This search looks for the biaxial strain in the (111) plane that gives ZrNi5 (F-43m) a mean nearest-neighbour distance of 2.459 Å, within 0.002 Å. All runs use EAM in LAMMPS. The available settings are -2.4, -1.6, -0.8 and 0 %. No others can be run.

First setting 0 %. The value comes out as 2.474 Å.
Stretching a crystal usually moves its atoms apart. The value so far is too high. So −1.6 % is tried next. It gives 2.443 Å.
By a straight line through the last two results, the target lies near −0.77 %. −0.8 % is the closest setting available. It yields 2.458 Å.
The target was 2.459 Å. This result is within the tolerance. No further runs are needed.